Goal: find the biaxial strain in the (100) plane at which the maximum zone-centre phonon frequency without LO shift of SrC2 (I4/mmm) equals 1862.87 cm⁻¹ to within 0.90 cm⁻¹. Method: PBEsol calculations in VASP. Runs can be done at -0.5, 0, +0.5 and +1 %, and at no other setting.

The first setting tried is 0 %, which gives 1861.07 cm⁻¹. This is too low. One run does not show which direction to go, so a second run is made at -0.5 %. It gives 1865.33 cm⁻¹. Here the search stops without success. The closest result is 1861.07 cm⁻¹, from 0 %. It is one of two neighbouring settings, -0.5 % and 0 %, whose results lie on either side of the target of 1862.87 cm⁻¹. Neither is within the tolerance. A straight line between these two results meets the target at about -0.21 %.